For Si2GeN4 (P2_1/m), the pressure is adjusted until the calculated band gap lies within 0.02 eV of 4.13 eV. All runs use PBEsol in GPAW. Runs can be performed at 0, 5, 10 and 15 GPa, and at no other setting.

The first run, at 0 GPa, gives 3.68 eV. With 10 GPa, the next run gives 4.02 eV. This setting was chosen because the first run, made at the outermost available setting, gave a value below the target, which leaves settings on one side only.

A straight line through the two most recent runs puts the target at roughly 13.2 GPa. The next run uses 15 GPa, the closest possible setting, and yields 4.14 eV. The deviation from 4.13 eV is within the tolerance. The search is complete after three runs.